## Mg3Zn2O5 (C2/m): finding the biaxial strain in the (001) plane that gives a target band gap

The aim was a band gap of 2.255 eV for Mg3Zn2O5 (C2/m), within 0.004 eV, by varying the biaxial strain in the (001) plane. Calculations used PBE+D4 in CP2K 2026.2. Only -1.6, -0.8, 0, +0.8 and +1.6 % are available as settings for the runs.

The run at 0 % gives 2.279 eV. The value exceeds the target. A second run at +1.6 % gives 2.242 eV. A straight line through the last two runs points to about +1.04 %. The run at +0.8 %, the nearest setting, gives 2.253 eV. The target was 2.255 eV, and this result is within the tolerance. The search ended after three runs.